Pressure as a control parameter for the lattice parameter a of TiPtTe4 (P2/m)

The lattice parameter a of TiPtTe4 (P2/m) was calculated with VASP 6.6.1 at the r2SCAN+D3(BJ) level for several values of the pressure, until a value of 5.9053 Å was reached within 0.0090 Å. Runs can be performed only at the settings 0, 0.5, 1 and 1.5 GPa, and no intermediate values are accessible.

The search was started at 0 GPa, where 6.0555 Å was found. The value obtained so far was too high. Since pressure usually shortens the lattice parameters, the search moved to 1 GPa, which gave 5.9289 Å.

As the target had not yet been reached, the setting was moved further to 1.5 GPa, where 5.8835 Å was obtained. No setting was found that meets the tolerance. The results for 1 GPa and 1.5 GPa, two neighbouring settings, lie on either side of 5.9053 Å. With 5.8835 Å, 1.5 GPa comes closest. Interpolating linearly between the two results gives an estimate of about 1.26 GPa.

For reference, the runs discussed above are tabulated below in the order in which they were made.

```
pressure (GPa)   a (Å)
0               6.0555
1               5.9289
1.5             5.8835
```